Search over biaxial strain in the (001) plane for a chosen static permittivity of Zr2HfTiO8 (I-42m)

Goal: a static permittivity of 38.98 for Zr2HfTiO8 (I-42m), within 0.30, by adjusting the biaxial strain in the (001) plane. All runs use r2SCAN in the unnamed code. The workflow only runs at a fixed set of settings, so I can choose among 0, +0.75, +1.5 and +2.25 % and no other values.

My first run is at +2.25 % and gives 42.02.

Because the first run, at the end of the range, gave a value that was too high, I could only move in one direction. I chose +0.75 % and obtained 37.01.

The straight line through the last two results crosses the target at about +1.34 %. At the nearest setting, +1.5 %, I get 38.90.

With that, the target is met and no further runs are needed.